## Screening of crystals of space group P-3m1 for a chosen density

Which of 15 crystals of space group P-3m1 has a density of 3.367 g/cm³, within 0.100 g/cm³? To answer this, the density was calculated for one candidate at a time with HSE06+D3 in VASP 6.6.1. The table that follows gives the mean atomic mass of each candidate, known in advance.

| candidate | mean atomic mass (u) |
|---|---|
| Zr2Se3S | 75.24 |
| Mg2Ga2Te2S3 | 59.94 |
| PtSn3S8 | 67.31 |
| ZrSn3Se8 | 89.93 |
| TiP2O6F2 | 22.16 |
| TiN2O6F2 | 19.08 |
| Zr2SeS3 | 59.60 |
| ZrMo2O8 | 37.37 |
| HfW2O8 | 61.29 |
| Sb2Te3 | 125.26 |
| Sb2Se3 | 96.09 |
| Mg2In2Te2S3 | 69.96 |
| TiAs2O6F2 | 30.15 |
| Zn2Al2Se5 | 64.40 |
| Si2SeS3 | 38.55 |

The choice of candidates was guided by earlier results for crystals of space group P-3m1, in which those with a higher mean atomic mass mostly show a higher density.

To begin, Mg2Ga2Te2S3 is taken, giving a density of 4.167 g/cm³. The value lies above the target. The search therefore moves to Si2SeS3, whose mean atomic mass of 38.55 u is lower, and obtains 3.339 g/cm³. This matches 3.367 g/cm³ within the tolerance, and the search ends with this crystal.